# Finding the biaxial strain in the (100) plane at which NiPd2PtGe4 (Pm) reaches a target density of states near the Fermi level

The question here is at which biaxial strain in the (100) plane the density of states near the Fermi level of NiPd2PtGe4 (Pm) reaches 0.285 states/eV per atom, within 0.004 states/eV per atom. Calculations with PBEsol in the unnamed plane-wave code are used to answer it. Only the settings -3, -1.5, 0, +1.5 and +3 % were available for the runs.

At +1.5 %, the first run yields 0.314 states/eV per atom. One run does not reveal in which direction a lower value lies, so a second run is made at −1.5 %. The result is 0.269 states/eV per atom.

From a straight line through the last two points, about −0.4 % should reach the target. Running at the nearest setting, 0 %, gives 0.284 states/eV per atom. The tolerance is satisfied at this point, which concludes the search.